Among 14 crystals of space group P-3m1, the search looks for an elastic constant C11 of 113 GPa, within 10 GPa. Each candidate receives its own calculation with SevenNet-0 in SevenNet.

For each candidate, the volume per atom is already known from earlier calculations:

```
candidate   volume per atom (Å³)
CuIr                      13.493
Li2PtC2                   14.296
ZnNiTe2                   20.757
HfTiN2                    10.707
Co2PdSi6                  13.935
Sr2ZrHfS6                 25.494
KLiNb2Se4                 20.878
Ba3CdSb2O9                15.034
GaInCu2O4                 12.792
Cu5Au3Sn8                 20.820
CoNi2Sn6                  20.597
Na2GaCoO4                 10.616
LaLuSc2O6                 14.281
HfMoN2                    10.868
```

In earlier results for crystals of space group P-3m1, the elastic constant C11 is mostly lower when the volume per atom is larger. The candidates are chosen with this in mind. Starting with Sr2ZrHfS6, the search obtains 56 GPa. That is too low, so the next candidate has a smaller volume per atom: KLiNb2Se4, with a volume per atom of 20.878 Å³. It gives 120 GPa. The crystal therefore fits the target, which ends the search.